For TiSnPb2O6 (P4mm) I look for the biaxial strain in the (001) plane that brings the minimum direct gap to 2.283 eV, give or take 0.010 eV, using rSCAN in GPAW. Structure relaxation was done earlier, with PBE. My calculations are restricted to -4.5, -3, -1.5 and 0 %, so the answer has to come from those runs.

I start at 0 %, which gives 2.464 eV. Result of the first run too high, and that run used the extreme setting at its end of the range. So I can only move one way. -1.5 % gives 2.287 eV. The result matches the target of 2.283 eV closely enough, so I end the search.